The aim of this series of runs is to find the biaxial strain in the (001) plane at which the in-plane stress of MgHgS2 (P-4m2) reaches -0.560 GPa, within 0.100 GPa. Each run is an r2SCAN calculation in VASP. Calculations in this data set can be run only at -2, -1, +1 and +2 %, and no intermediate settings are available.

Starting at -2 %, the value obtained is -1.014 GPa.

The result up to here was too low. Given that more stretching needs more tensile stress, the appropriate next setting was +1 %, and it gave 0.465 GPa.

Drawing a straight line through the two most recent results puts the target at about -1.1 %. The closest setting that can be used is -1 %, which gives -0.491 GPa.

That result lies close enough to the target of -0.560 GPa, and no further runs were needed.